Screening crystals of space group I-4 by band gap on the k-point mesh

This report follows a search among 13 crystals of space group I-4. The target is a band gap on the k-point mesh of 2.52 eV within 0.10 eV, and we calculate each candidate with r2SCAN in VASP 6.6.1. Before these calculations, PBE+U relaxes all crystal structures. Gaps under 0.1 eV are given as zero.

Each candidate comes with a known mean atomic mass, listed below.

```
candidate,mean atomic mass (u)
ZrMnCu2F8,35.44
CaVCu2F8,30.84
NaCo4F13,28.09
Mn4Al6WO16,30.42
RbMn4F13,30.68
KFe4F13,28.30
Li2HfCoF8,33.61
CaLi2VF8,21.41
Sr8VPt3O16,56.90
HfMnCu2F8,42.71
Cr2AgReO8,43.84
Li2ZrMnF8,26.00
K2BaV4O12,32.17
```

Earlier results for crystals of space group I-4 show that those with a higher mean atomic mass mostly have a smaller band gap on the k-point mesh, and this guides the choice.

1. The first candidate is RbMn4F13, and its band gap on the k-point mesh comes out at 1.54 eV.
2. We are below the target and move to a lower mean atomic mass: Li2ZrMnF8, at 26.00 u, yields 4.30 eV.
3. By linear estimate from the last two results, the target lies near a mean atomic mass of 29.02 u. The closest remaining candidate, KFe4F13 at 28.30 u, gives 2.55 eV.

This crystal meets the criterion, and the search closes.